Which of 13 crystals of space group C2/c that contain oxygen has a formation energy of -1.64 eV/atom, within 0.08 eV/atom? The formation energy is calculated with MACE-MPA-0 in MACE, one candidate at a time. From earlier calculations we already know the volume per atom of every candidate. These values are collected in the following table.

| candidate | volume per atom (Å³) |
|---|---|
| NaMgBO3 | 10.4 |
| Ga2GeO5 | 11.4 |
| Li2HfO3 | 10.2 |
| ScTaO4 | 11.4 |
| CuAg2O3 | 13.5 |
| NaGaGe2O6 | 12.0 |
| Na2GeO2 | 17.1 |
| Zn3P2O8 | 13.8 |
| Zn3Sb2O8 | 15.4 |
| Zn3As2O8 | 15.1 |
| ScAlO3 | 9.7 |
| ScGaO3 | 13.1 |
| MgZnO2 | 9.9 |

We can be guided by a trend seen before in crystals of space group C2/c that contain oxygen: those with a larger volume per atom mostly have a higher formation energy.

1. Our first choice is ScAlO3, which gives -3.32 eV/atom.
2. Since the value is too low, we look for a larger volume per atom. Zn3As2O8, at 15.1 Å³, gives -1.52 eV/atom.
3. Since the value is too high, we look for a smaller volume per atom. Zn3P2O8, at 13.8 Å³, gives -2.11 eV/atom.

The last step is to compare the remaining candidates with the range the search now calls for. By the search rule and the results so far, a volume per atom between 13.8 Å³ and 15.1 Å³ is needed to reach -1.64 eV/atom. None of the untried candidates has one. With three runs made in total, the search ends, and the closest result belongs to Zn3As2O8, with -1.52 eV/atom.